This section shows how to search a set of 12 crystals with the rock-salt structure for a lattice parameter a of 4.65 Å, within 0.06 Å. The lattice parameter a of each candidate is calculated in turn with PBEsol+D4 in VASP 6.6.1.

The table below gives the mean atomic mass of each candidate, which is known in advance.

\begin{tabular}{lr}
\hline
candidate & mean atomic mass (u) \\
\hline
EuS & 92 \\
InAs & 95 \\
GaN & 42 \\
AgCl & 72 \\
AlN & 20 \\
TiC & 30 \\
ZrC & 52 \\
ZrB & 51 \\
InP & 73 \\
MgS & 28 \\
CoO & 37 \\
BiTe & 168 \\
\hline
\end{tabular}

To choose among the candidates, we can draw on earlier results for crystals with the rock-salt structure. In these, crystals with a higher mean atomic mass mostly have a larger lattice parameter a.

A first calculation is made for EuS. The result is 5.68 Å.

Since the value is too high, the next candidate should have a lower mean atomic mass. We take CoO (37 u) and find 4.15 Å.

A linear estimate from the last two results suggests a mean atomic mass of roughly 55 u. Among those left, ZrC is the nearest, at 52 u. Its result is 4.66 Å.

This completes the search: ZrC reaches 4.66 Å, which meets the target. It took three runs in all.